The density of W3MoSi5Ge3 (Cm) as a function of strain along [001] under uniaxial stress

Calculations with CHGNet 0.3.0 in the chgnet package serve to find the strain along [001] under uniaxial stress that brings the density of W3MoSi5Ge3 (Cm) to 9.648 g/cm³, to within 0.006 g/cm³. Calculations are available only at -1.6, -0.8, 0, +0.8 and +1.6 %, so the answer must be chosen from these settings.

At 0 %, the starting point, the result is 9.592 g/cm³. The value so far is too low. Since stretching a crystal usually lowers its density, the next run uses −0.8 %, which gives 9.615 g/cm³. A linear estimate from the last two results puts the target at about −1.95 %, so the run is made at −1.6 %, the closest setting available, and gives 9.647 g/cm³. The result is within the tolerance, which ends the search after three runs.